### Matching a target minimum direct gap among crystals of space group P3m1 that contain sulfur

The task is to find, among 8 crystals of space group P3m1 that contain sulfur, one with a minimum direct gap of 0.267 eV ± 0.050 eV. Candidates are calculated one by one with PBE+D3(BJ) in ABINIT 10.8.3. The mean nearest-neighbour distance of each candidate is known from earlier calculations. The table lists it.

```
candidate   mean nearest-neighbour distance (Å)
Ga4TeSe2S                                2.4661
Al2Ga2Se3S                               2.4245
Al4TeSeS2                                2.4387
Al4TeSe2S                                2.4715
In4TeSeS2                                2.6496
Al4Se3S                                  2.4170
SnSeS                                    2.6436
In4TeSe2S                                2.6797
```

For crystals of space group P3m1 that contain sulfur, earlier results link mean nearest-neighbour distance and minimum direct gap. A larger mean nearest-neighbour distance usually comes with a smaller minimum direct gap. The next candidate is chosen on this basis. The first candidate is Al4TeSeS2. Its minimum direct gap comes out at 1.211 eV. This is above the target. A candidate with a larger mean nearest-neighbour distance is needed, and SnSeS (2.6436 Å) is chosen. It gives 1.216 eV. Against the rule of thumb, SnSeS moved the result further from the target. The mean nearest-neighbour distance alone does not settle it. The search continues. To bring the value down, we go to a crystal with a larger mean nearest-neighbour distance: In4TeSe2S, at 2.6797 Å. This gives 0.185 eV. A linear estimate from the last two results gives a mean nearest-neighbour distance of about 2.6768 Å. The nearest remaining candidate is In4TeSeS2, with 2.6496 Å. Its result is 0.238 eV. This is the crystal sought. The search took four runs.